**Picking a crystal by volume per atom among crystals of three elements**

The goal is a volume per atom of 15.0 Å³, within 0.4 Å³. There are 14 crystals of three elements to choose from, and each is calculated with B3PW91 in VASP only when needed. The following table gives the mean atomic mass, which is known in advance for all candidates:

\begin{tabular}{lrr}
\hline
candidate & structure & mean atomic mass (u) \\
\hline
AlInO2 & I4mm & 43.45 \\
LaSO & Cmce & 62.32 \\
BaSiO3 & cubic perovskite & 42.68 \\
SiPbO3 & cubic perovskite & 56.66 \\
B2AsN & P-4m2 & 27.64 \\
YAgO2 & R-3m & 57.19 \\
Mg2PbS3 & P-3m1 & 58.66 \\
Cd2PbS3 & P-3m1 & 88.03 \\
AlIn3O4 & Amm2 & 54.43 \\
MgGeN2 & I-42d & 31.24 \\
MgTiN2 & R-3m & 25.05 \\
MgHfN2 & R-3m & 57.70 \\
MgZrN2 & R-3m & 35.89 \\
Al3InO4 & Amm2 & 32.47 \\
\hline
\end{tabular}

Among crystals of three elements, earlier results show that a higher mean atomic mass mostly goes with a larger volume per atom. We use this to choose the next candidate. The search begins with Cd2PbS3, whose volume per atom is 22.4 Å³. Too high. A lower mean atomic mass is needed, so Mg2PbS3 (58.66 u) is next, giving 20.6 Å³. Since the result is too high, we pick a crystal with a lower mean atomic mass, namely MgZrN2 (35.89 u), and get 11.4 Å³. A straight line through the last two results puts the target at a mean atomic mass of about 44.80 u. Among the candidates left, AlInO2 comes nearest (43.45 u), and it gives 15.1 Å³. This crystal matches the target of 15.0 Å³ within the tolerance, so it is the one we were looking for.